For Pd4SiGe (Pmmn), the task is to find the pressure at which the lattice parameter b equals 5.6526 Å to within 0.0050 Å. The runs below are MACE-MPA-0 calculations done in MACE 0.3.16. You may choose only among 0, 2, 4 and 6 GPa, since no other settings can be run.

At 6 GPa, the first run gives a value of 5.5529 Å. To correct a value that is too low, we use the fact that pressure usually shortens the lattice parameters. This leads to 2 GPa, and the run gives 5.6129 Å. From the last two runs, a linear estimate gives about -0.6 GPa. The run at 0 GPa, the nearest setting available, yields 5.6498 Å. With this result close enough to 5.6526 Å, the search ends after three runs.